# Searching among films that contain calcium for a chosen electron affinity

This study searches among 9 films that contain calcium for one with an electron affinity of 5.4 eV, to within 0.1 eV, calculating candidates one by one with LDA in GPAW. The geometries of the crystals come from an earlier relaxation with r2SCAN.

Earlier calculations provide the band gap for every candidate. These values are collected in the following table.

```
candidate       crystal structure    film  band gap (eV)
Ca2PI(11-20)                 R-3m   8.6 Å           1.35
CaRu2O6(11-20)              P-31m  10.4 Å           0.24
CaCl2(001)                   Pnnm  10.3 Å           4.79
CaF2(111)                fluorite  18.8 Å           6.74
SrCaTe2(110)               P4/mmm  19.4 Å           1.66
Ca2SF2(10-11)               P-3m1   9.0 Å           1.09
Ca3SeS2(11-20)              P-6m2   4.0 Å           2.66
CaC2(010)                    C2/c   8.2 Å           2.02
CaZn2P2(10-11)              P-3m1  12.3 Å           0.89
```

The search is guided by a trend seen in earlier results for films that contain calcium, where a larger band gap mostly comes with a smaller electron affinity. Starting with Ca2PI(11-20), we obtain 2.7 eV. The value is below the target. The next candidate therefore has a smaller band gap: CaRu2O6(11-20), at 0.24 eV, gives 5.4 eV. That value is close enough to the target of 5.4 eV, so this crystal is the one sought.